### Search over biaxial strain in the (11-20) plane for a target density of Ba3SrTa2O9 (P-3m1)

The aim was to find the biaxial strain in the (11-20) plane at which the density of Ba3SrTa2O9 (P-3m1) reached 7.22 g/cm³, within 0.02 g/cm³. Each run was a PBEsol calculation in VASP 6.6.1. Runs were possible only at -2, -1, 0, +1 and +2 %.

A first run was made at +2 %, giving 7.02 g/cm³.
At this point the result was too low. It is known that stretching a crystal usually lowers its density, so the search moved to +1 %. This gave 7.11 g/cm³.
The straight line through the two latest points met the target at about -0.2 %. At 0 %, the nearest available setting, the result was 7.21 g/cm³.
That value was close enough to 7.22 g/cm³, and the search stopped there, having taken three runs.